Our goal is a mean nearest-neighbour distance of 2.094 Å for Mg5Zn2O7 (R-3m), within 0.001 Å, and the setting we can change is the strain along [11-20] under uniaxial stress. We find it by running rigid-ion Morse calculations in LAMMPS 22 Jul 2025. To answer this, we work with a short list of settings: -2.25, -1.5, -0.75 and 0 %. No other settings can be used for the runs.

As a starting point we choose 0 %, and the calculation gives 2.107 Å. At this point the result is too high. Here a basic fact helps us: stretching a crystal usually moves its atoms apart. Following it, we choose −0.75 % for the next run and obtain 2.100 Å. If we draw a straight line through the last two results, it meets the target at roughly −1.39 %. We take the closest available setting, −1.5 %, and get 2.094 Å. This is close enough to the target of 2.094 Å, so the search ends after three runs.